This section describes how I searched for the share of Se replaced by S at which the lattice parameter c of Se (P3_221) equals 5.1296 Å within 0.0400 Å, with calculations at the PBE+D3(BJ) level in GPAW. Only 0, 33.3, 66.7 and 100 % can be used as settings.

I started at 100 %, which gives 4.4327 Å. The value from the first run, taken at an end of the range, was too low. The settings left to try all lie on the same side of it. Of these, 66.7 % is next, with a result of 4.6757 Å. A straight line through the last two runs reaches the target at about 4 %. The nearest available setting is 0 %, which gives 5.1349 Å. This falls within the tolerance, which ends the search after three runs.